The target is a transverse speed of sound of 1.879 km/s, with a tolerance of 0.050 km/s, among 12 crystals that contain platinum. Each candidate is calculated separately with PET-OMat-S in UPET. For each candidate the mean atomic mass is already available, as listed here.

```
candidate    structure  mean atomic mass (u)
Pd2Pt4Si2Ge       Immm                124.66
MnFePd9Pt         P3m1                105.30
MnPt4           I4/mmm                167.05
Mn3Co2PtGe6       Cmmm                 76.13
LaGdPt2Bi2       P-4m2                184.05
MgIn3Pt2           R3m                126.49
Fe3CoNiPt         P4mm                 80.04
In2Pt           I4/mcm                141.57
CoPtSiGe          P2_1                 88.68
FeNiCu5Pt         Amm2                 78.42
CuPtIr            P3m1                150.28
Co5PtSi3          Amm2                 63.78
```

The choice follows a trend seen in earlier results for crystals that contain platinum: those with a higher mean atomic mass mostly have a lower transverse speed of sound.

For CuPtIr, the first candidate, the result is 2.335 km/s. That is too high, so the next pick has a higher mean atomic mass: LaGdPt2Bi2, with 184.05 u. It gives 1.791 km/s. A straight line through the last two results puts the target at a mean atomic mass of about 178.59 u. Of the remaining candidates, MnPt4 comes closest with 167.05 u, and it gives 1.873 km/s. That matches the target within the tolerance, so the search stops with this crystal.